This report tracks a search among 12 crystals that contain carbon for an elastic constant C11 of 97.8 GPa within 20.0 GPa, using MACE-MPA-0 in MACE, one candidate per run.

The formation energy of each candidate is known from earlier calculations:

\begin{tabular}{lrr}
\hline
candidate & structure & formation energy (eV/atom) \\
\hline
Hf2NbSiC4 & P3m1 & -0.0948 \\
LaAl2C & P6\_222 & -0.0234 \\
V3Ga2Fe3C2 & P-4m2 & -0.1987 \\
HfTiAl4C5 & R3m & -0.3906 \\
TaNb3C2N2 & R-3m & -0.7548 \\
GePbC & P3m1 & 0.8534 \\
CrMo3C2N2 & P-3m1 & -0.1484 \\
CdSiSeC & P3m1 & 0.4587 \\
TaNbSiC & P4/mmm & 0.0037 \\
Ta2VSiC2 & I4mm & -0.3266 \\
Zr3CN2 & I4/mmm & -1.5180 \\
ZrTaAlC & P-6m2 & -0.6203 \\
\hline
\end{tabular}

Earlier results for crystals that contain carbon show that those with a higher formation energy mostly have a lower elastic constant C11. This guides the choice.

1. Starting with Hf2NbSiC4, we obtain an elastic constant C11 of 187.0 GPa.
2. This is too high, so next is a crystal with a higher formation energy: TaNbSiC, with 0.0037 eV/atom. It gives 351.3 GPa.
3. With TaNbSiC, the value moved away from the target despite the guide, so formation energy does not account for everything. Further candidates follow. Since the value is too high, we pick GePbC, whose formation energy is higher at 0.8534 eV/atom. The result is 95.4 GPa.

With the target, 97.8 GPa, met, this is the crystal sought. The search ends after three runs.